## Which strain along [001] under uniaxial stress gives AlGa2As2P (Imm2) the wanted volume per atom

I looked for the strain along [001] under uniaxial stress that brings the volume per atom of AlGa2As2P (Imm2) to 21.92 Å³, within 0.01 Å³, using PET-OMat-S+D3(BJ) in UPET and trying one setting after another. Bear in mind that the calculations can be set up at -1.2, 0, +1.2 and +2.4 % and at no other settings.

I started at +1.2 % and got 22.02 Å³.

Since the value was too high and stretching a crystal usually gives it more volume, the sensible next step was 0 %. It gave 21.93 Å³.

Since this lies within the tolerance, the search was complete after two runs.